Here we search for the biaxial strain in the (0001) plane that brings the volume per atom of NiPtRu2 (P3m1) to 13.513 Å³ within 0.010 Å³, using optB88-vdW in CP2K. Only -1.5, -1, -0.5 and 0 % can be chosen as settings for a run.

The first run, at 0 %, gives 13.765 Å³. So far the result is too high. We know that stretching a crystal usually gives it more volume, and this tells us which side to move to. The next setting is -0.5 %, and it gives 13.684 Å³. A linear estimate from the last two runs puts the target near -1.56 %. We run at -1.5 %, the closest available setting, and get 13.519 Å³. Since this lies within the tolerance, we stop here.